At which strain along [001] under uniaxial stress does the minimum optical phonon frequency of RuO2 (rutile) reach 175.5 cm⁻¹, within 0.5 cm⁻¹? PET-MAD-S 1.6 calculations in UPET are used to find out. The accessible settings are limited to -1, -0.5, 0, +0.5 and +1 %.

We start at 0 % and obtain 170.8 cm⁻¹.

The result falls short of the target. A run at +0.5 % shows which way to move, giving 173.5 cm⁻¹.

A linear estimate from the last two points gives about +0.87 %. The closest setting available, +1 %, gives 175.8 cm⁻¹.

With the result this close to 175.5 cm⁻¹, within the tolerance, no further runs are needed. The search took three runs.